## Looking for the share of Ru replaced by Pd that gives Ru (hcp) the wanted lattice parameter c

At which share of Ru replaced by Pd does the lattice parameter c of Ru (hcp) come to 4.32 Å, give or take 0.01 Å? We answer this with PBEsol runs in VASP. The available settings are limited to 0, 25, 50, 75 and 100 %, and the answer must be sought among these.

Starting point 25 %, result 4.30 Å. That falls short, but one run isn't enough to pick a direction. At 75 % we get 4.44 Å. The results at 25 % and 75 % fall on either side of the target, so we picked 50 % in between: 4.36 Å. No setting hits the target. 25 % and 50 % are neighbours and their results bracket 4.32 Å, yet both miss the tolerance. Best of the two is 25 % with 4.30 Å. Interpolating linearly, the target would be reached at about 33 %.